Searching over the biaxial strain in the (001) plane for a target volume per atom in Sb4Se3S3 (P2_1/m)

Our question concerns Sb4Se3S3 (P2_1/m): for which biaxial strain in the (001) plane is its volume per atom equal to 26.06 Å³, within a tolerance of 0.03 Å³? We answer it by calculation, using UPET with PET-MAD-S 1.6+D3(BJ). In the present case, a calculation can be run at -1, -0.5, 0, +0.5 and +1 % only.

A first calculation is made at 0 %. The result is 26.19 Å³.

Our result is too high, and we use what is known to decide the next step. As stretching a crystal usually gives it more volume, the appropriate setting is −1 %. With it we obtain 25.95 Å³.

A linear estimate from the last two runs places the target near −0.54 %. The closest setting we can use is −0.5 %, and there the result is 26.07 Å³.

The result meets the target of 26.06 Å³ within the tolerance, and no further runs are needed.

All of the calculations described above are gathered below, listed in the order in which they were made.

| strain (%) | volume per atom (Å³) |
|---|---|
| 0 | 26.19 |
| −1 | 25.95 |
| −0.5 | 26.07 |